Question: at which share of N replaced by C does the lattice parameter a of TaNbN2 (Pmm2) reach 2.8797 Å, within 0.0005 Å? Calculations with PET-MAD-S 1.6 in UPET 0.3.1 are used to answer it. Runs are available only at 0, 6.25, 12.5 and 25 %.

Run 1 was made at 25 % and gave 2.8847 Å. The first run used the setting at one end of the range, and its value came out too high. Only settings on one side remain, so 6.25 % is next. It gives 2.8797 Å. Since this is within tolerance, the search ends after two runs.